# How to pick, from crystals of space group R-3m that contain chlorine, a crystal with a chosen band gap

Which of 14 crystals of space group R-3m that contain chlorine has a band gap of 5.139 eV, within 0.200 eV? We calculate the band gap with HSE06@PBE in GPAW, one candidate at a time. The geometry of each crystal comes from an earlier relaxation with r2SCAN, a separate method. Here is the mean atomic mass of each candidate, known before the search begins.

```
candidate    mean atomic mass (u)
Li2BrCl                     32.31
Li2HCl                      12.58
Ba2NCl                      81.03
K2BrCl                      48.39
Mg2NCl                      24.52
Sr2NCl                      56.17
Cs4GeSnCl12                 63.80
K2SeBr3Cl3                  55.91
Cs2SnBr3Cl3                 81.18
CsICl2                      82.68
Ca2NCl                      32.40
Ba2PCl                      85.27
Ga4Cl7                      47.91
Cs2ClF                      80.07
```

Among crystals of space group R-3m that contain chlorine, earlier results show that the band gap is mostly smaller when the mean atomic mass is higher. This guides our choice of candidate.

1. We start with K2SeBr3Cl3. The calculation gives 2.792 eV.
2. To bring the value up toward the target, we try Mg2NCl, with a lower mean atomic mass of 24.52 u. The result is 3.742 eV.
3. The result is below the target. Following the rule of thumb, we move to a lower mean atomic mass and choose Li2HCl (12.58 u), which gives 5.098 eV.

We are now close enough to the target of 5.139 eV, and this crystal is the one we wanted.